For MgCdSn2P4 (I-4), the biaxial strain in the (001) plane is varied until the mean nearest-neighbour distance equals 2.5259 Å within 0.0010 Å. All runs use PBEsol in VASP 6.6.1. The available settings are limited to 0, +1, +2 and +3 %.

The first run is made at 0 %. Result: 2.5237 Å.

So far the result is too low. It is known that stretching a crystal usually moves its atoms apart. The next setting was therefore +1 %, which gave 2.5291 Å. The results of 0 % and +1 %, two neighbouring settings, lie on either side of 2.5259 Å. Neither is within the tolerance, so no setting is found. The nearer result is that of 0 %, 2.5237 Å. Interpolating linearly gives an estimate of about +0.4 %.